### Finding a crystal with a given Young's modulus among crystals that contain tantalum

The question here is which of 10 crystals that contain tantalum has a Young's modulus of 482 GPa, to within 10 GPa. We calculate the Young's modulus for one candidate at a time with SevenNet-l3i5 in SevenNet.

Earlier calculations give the following volumes per atom for the candidates.

```
candidate,structure,volume per atom (Å³)
Hf2TaNb2C5,R3m,11.811
Ta2Nb4S15,Cm,23.280
TaNbP2,Pmma,16.103
Zr2TaC2N,P-3m1,12.186
TaNb2C3,Amm2,11.727
TiTa2CN2,Cm,11.471
Rb3KTa4O12,Cm,17.055
Ta2NbN3,R32,11.004
CaTaNb2O6,Amm2,12.867
Ta2NbC3,C2/m,11.315
```

In earlier work on crystals that contain tantalum, the Young's modulus has generally been lower where the volume per atom is larger, so we pick candidates with that in mind.

For Ta2Nb4S15, the first candidate, the calculated Young's modulus is 48 GPa. The result is too low. Choosing a smaller volume per atom, we take CaTaNb2O6, whose volume per atom is 12.867 Å³, and get 110 GPa. Too low, then, so we look for a smaller volume per atom and pick Ta2NbN3 (11.004 Å³). The result is 486 GPa. This is the crystal we were looking for, so the search ends here.